The search covers 10 crystals of space group R-3m. Sought: a maximum zone-centre phonon frequency without LO shift of 287 cm⁻¹ within 20 cm⁻¹, calculated with PET-MAD-S 1.6 in UPET 0.3.1, one candidate per run.

Bulk modulus of each candidate, from earlier calculations:

| candidate | bulk modulus (GPa) |
|---|---|
| Zn6As3P | 70.4 |
| Sb | 34.0 |
| Zn2Cu3 | 110.1 |
| Zr5Al2C3 | 128.1 |
| Mo2SiC | 207.0 |
| Ge2Sn2Se3S | 55.6 |
| NbGaS4 | 82.4 |
| MgAl7 | 76.8 |
| LiSbSe2 | 38.7 |
| NaAgF2 | 58.8 |

For crystals of space group R-3m, bulk modulus and maximum zone-centre phonon frequency without LO shift have mostly risen together in earlier results: a higher bulk modulus, a higher maximum zone-centre phonon frequency without LO shift. Candidates are picked accordingly.

For Ge2Sn2Se3S, calculated first, the result is 223 cm⁻¹. Being below the target, this result points to a crystal with a higher bulk modulus. NbGaS4, whose bulk modulus is 82.4 GPa, gives 385 cm⁻¹. The last two results, joined by a straight line, place the target near a bulk modulus of 66.2 GPa. Of the remaining candidates, Zn6As3P (70.4 GPa) is closest. Result 278 cm⁻¹. This crystal is the one sought. Search complete.